### Setting the density of FeNi (P4/mmm) through the biaxial strain in the (001) plane

For FeNi (P4/mmm), find the biaxial strain in the (001) plane that gives a density of 8.419 g/cm³, within 0.010 g/cm³. Method PET-OMat-S, program UPET. Only -1, 0, +1 and +2 % are available as settings.

First run at +2 %: 8.340 g/cm³. The value is too low. Since stretching a crystal usually lowers its density, the next setting is +1 %, which gives 8.416 g/cm³. The target of 8.419 g/cm³ is met within tolerance, so the search stops here.